Finding the thickness of a film with (110) faces that gives InAgSe2 (I-42d) a chosen band gap

At which thickness of a film with (110) faces does the band gap of InAgSe2 (I-42d) reach 1.06 eV, to within 0.02 eV? Calculations with PBEsol in VASP answer this. Calculations are limited to 6.4, 8.6, 10.7 and 12.9 Å.

The first run, at 12.9 Å, gives 0.76 eV. Since the first run sat at the edge of the available settings and its value was too low, the remaining settings all lie on one side. Of these, 8.6 Å is tried next and gives 1.06 eV. This lies close enough to the target of 1.06 eV, and the search stops after two runs.